We ask at which strain along [010] under uniaxial stress the minimum direct gap of Ge8Se7S (Cm) reaches 0.83 eV, within 0.01 eV, and answer with LDA calculations in SIESTA. Before these calculations, we relax the crystal structures with rev-vdW-DF2. Runs are available at -2.25, -1.5, -0.75 and 0 % and at no other setting.

The first run, at 0 %, gives 0.88 eV. The opening run at the edge of the range returns a value above the target. That leaves settings on one side only, and -1.5 % comes next, with a result of 0.80 eV. From the last two runs, a linear estimate puts the target at about -0.94 %. The run at -0.75 %, the nearest available setting, returns 0.83 eV. This is within the tolerance, so the search ends.